**Looking among crystals of space group R3m that contain bismuth for a given density of states near the Fermi level**

Target: a density of states near the Fermi level of 0.56 states/eV per atom (tolerance 0.02 states/eV per atom) among 8 crystals of space group R3m that contain bismuth. I run LDA in VASP 6.6.1 on one candidate after another. Known mean atomic mass of each candidate:

| candidate | mean atomic mass (u) |
|---|---|
| Ga3In2Bi2As3 | 108 |
| SnPbBi2 | 186 |
| BeGeBi2 | 125 |
| SiPbBi2 | 163 |
| GaInBi2 | 151 |
| AlGa4Bi3P2 | 99 |
| GePbBi2 | 174 |
| GeBiSbSe4 | 103 |

I go by a trend from earlier results for crystals of space group R3m that contain bismuth: the ones with a higher mean atomic mass mostly also have a higher density of states near the Fermi level.

1. Run 1 is Ga3In2Bi2As3, giving 0.17 states/eV per atom.
2. Too low. I switch to a higher mean atomic mass, choosing GePbBi2 at 174 u: 0.57 states/eV per atom.

This crystal meets the target of 0.56 states/eV per atom, and the search is over.